For BaZrAl4Au4 (P4mm), the pressure giving a change in volume per atom of −7.37 % (within 0.30 %) is determined by MACE-MPA-0 calculations in MACE. The available settings are limited to 2, 4, 6 and 8 GPa.

At 4 GPa, the first run yields −4.29 %.
Too high, and the direction is not yet known. A probe at 8 GPa gives −7.52 %.
The result meets the target of −7.37 % within tolerance, so the search stops here, after two runs.
Exactly −7.37 % corresponds, by interpolation, to about 7.81 GPa.